Films that contain oxygen: screening by ionisation energy

Which of 15 films that contain oxygen has an ionisation energy of 8.73 eV, within 0.20 eV? The ionisation energy is calculated with HSEsol in VASP, one candidate at a time. Before these calculations, all structures had been relaxed with PBE. The following values of band gap come from earlier calculations on the candidates.

```
candidate	crystal structure	film	band gap (eV)
NaLaO2(110)	I4_1/amd	10.2 Å	3.070
Ba2Sr3O5(001)	–	13 Å, Ba at the surface	2.174
LaYCu2O4(11-20)	–	8 Å, Y at the surface	3.782
Ge6P2N4O3(110)	–	9 Å, P at the surface	1.208
CaHfTeO2(100)	I4mm	3.8 Å	2.420
GeO2(0001)	P3_121	5.8 Å	3.428
Bi2SeO2(101)	I4/mmm	11.2 Å	2.019
HfTiO4(100)	Pmn2_1	5.9 Å	5.729
ZrO2(100)	P4_2/nmc	9.1 Å	4.331
ZrGeO4(100)	I-4m2	5.8 Å	4.082
CeO2(111)	fluorite	9.5 Å	3.387
CaV2O6(010)	C2/m	7.3 Å	4.411
MgGeO3(001)	C2/c	10.3 Å	3.749
NaAgO(110)	half-Heusler	8.1 Å	1.053
Sr3Mn2O5(001)	–	13 Å, Mn at the surface	1.970
```

In earlier results for films that contain oxygen, those whose band gap is larger mostly have a higher ionisation energy. The selection follows this rule, restricted to films that contain oxygen. NaAgO(110) comes first and gives 4.22 eV. Too low: the search moves to a larger band gap, choosing ZrO2(100) (4.331 eV). The result is 6.11 eV. This is too low, so a crystal with a larger band gap is next: HfTiO4(100), with 5.729 eV. It gives 8.76 eV. With this result the crystal meets the target of 8.73 eV, after three runs in all.